Target: a density of 7.20 g/cm³ ± 0.01 g/cm³ for CdHg2Te3 (Imm2). Setting varied: biaxial strain in the (001) plane. Method: Stillinger-Weber in LAMMPS 22 Jul 2025. Runs are available only at -2.4, -1.2, 0, +1.2 and +2.4 %.

A first calculation at 0 % yields 7.34 g/cm³.

The current value is too high, and stretching a crystal usually lowers its density. This points to +2.4 % as the next setting. It gives 7.20 g/cm³. The value falls inside the tolerance, and the search ends here.